Among 12 crystals that contain silicon, a crystal with a band gap of 2.232 eV, within 0.200 eV, was sought by calculating the band gap of one candidate after another with HSE06@PBE in GPAW. Before the calculations, the structures were relaxed with PBEsol.

For all candidates, the mean atomic mass is known beforehand, as shown below.

```
candidate,structure,mean atomic mass (u)
Si4PbC5,I-4,38
SiGe3Sn2N8,C2/m,43
MgSiP2,Pna2_1,29
Si7Ge,Pmm2,34
Mg3Al2Si3N8,Pm,20
SiO2,P6_3/mmc,20
SnSiO4,I4_1/amd,35
Zr2SiGeO8,Pm,34
Si3Ge4Sn,I-42m,62
HfSi2GeO8,Pm,36
SiGe3C4,P-43m,37
SiPbB2O6,R-3,35
```

For crystals that contain silicon, earlier calculations indicate that the band gap is mostly smaller where the mean atomic mass is higher. The search made use of this.

The initial candidate, SnSiO4, has a calculated band gap of 4.155 eV. Too high a value calls for a higher mean atomic mass, so SiGe3Sn2N8, with 43 u, follows and gives 2.116 eV. This crystal is therefore the one that was sought, and the search ended there.